The aim was to find the strain along [0001] under uniaxial stress that brings the volume per atom of CuSe (P6_3/mmc) to 19.69 Å³, within 0.02 Å³. I calculated it with PBEsol in VASP 6.6.1. I can only run the calculation at the following settings: 0, +0.8, +1.6 and +2.4 %.

I started at 0 %, which gives 19.45 Å³. So far the value is too low. Since stretching a crystal usually gives it more volume, I moved to +1.6 %, which gives 19.68 Å³. This is within the tolerance, so I ended the search here.